This search varies the pressure for GeTeO4 (Cmmm). The target lattice parameter a is 6.5949 Å, within 0.0070 Å. Each run is a calculation with PBEsol in GPAW. Runs are possible only at 0, 5, 10, 15 and 20 GPa.

First run at 10 GPa. Result: 6.6579 Å.

The value so far is too high. Since pressure usually shortens the lattice parameters, the next setting is 20 GPa. It gives 6.5819 Å.

The results at 10 GPa and 20 GPa bracket the target. So 15 GPa is next. Result: 6.6178 Å.

The target 6.5949 Å falls between two neighbouring settings, 15 GPa and 20 GPa. Neither result is within the tolerance. The search stops here. The nearest result comes from 20 GPa and is 6.5819 Å. Interpolating linearly, the target would be reached at about 18.2 GPa.